# The thickness of a film with (10-10) faces that gives GaSb (wurtzite) a chosen band gap

At which thickness of a film with (10-10) faces does the band gap of GaSb (wurtzite) reach 1.099 eV? A deviation of 0.040 eV is allowed. The runs use PBE in VASP. The settings at which a calculation may be performed are restricted to 3.8, 7.6, 11.4 and 15.2 Å.

The search begins at 15.2 Å. There the value is 0.389 eV. The first value was too low. It came from a setting at the end of the range. Every other setting lies on the same side. We try 7.6 Å and get 0.537 eV. Progress, but not enough. The next run goes further, to 3.8 Å. The result is 1.127 eV. The value is close enough to the target. No further runs are needed.